## The density of crystals that contain sodium: looking for a target value

The target is a density of 7.0 g/cm³, within 0.1 g/cm³, among 12 crystals that contain sodium. Calculations with PET-OMat-S in UPET 0.3.1 were done for one candidate at a time. The following table lists the known mean atomic mass of each candidate.

```
candidate         structure  mean atomic mass (u)
Na6InAuS4               R-3                  48.2
NaSbO3                  R-3                  38.5
Na3SrYSe4             P-43m                  62.4
NaBi2           cubic Laves                 147.0
NaZnP          half-Heusler                  39.8
Na2PtO6                 R-3                  37.5
NaLi4Ag3Se4           P-43m                  57.5
Na3YMgSe4             P-43m                  55.3
NaH2ClO                Cmcm                  15.3
Na2LiCuS2             P-6m2                  30.1
NaZnGe               P4/nmm                  53.7
NaLi2Sc3N3Cl3            Cm                  26.7
```

The choice of candidates was guided by earlier results for crystals that contain sodium, in which a higher mean atomic mass is mostly accompanied by a higher density. The calculation for NaSbO3, the first candidate, gives 4.7 g/cm³. The result falls short of the target, so Na3SrYSe4 was chosen for its higher mean atomic mass (62.4 u). It gives 3.1 g/cm³. This is further from the target than before, despite the mean atomic mass of Na3SrYSe4, so the mean atomic mass alone cannot guide the search. I carried on nonetheless. Since the result is too low, I moved to NaBi2, whose mean atomic mass is higher at 147.0 u, and this gives 7.0 g/cm³. As this falls within the tolerance, this crystal is the one sought, and no further crystals were examined.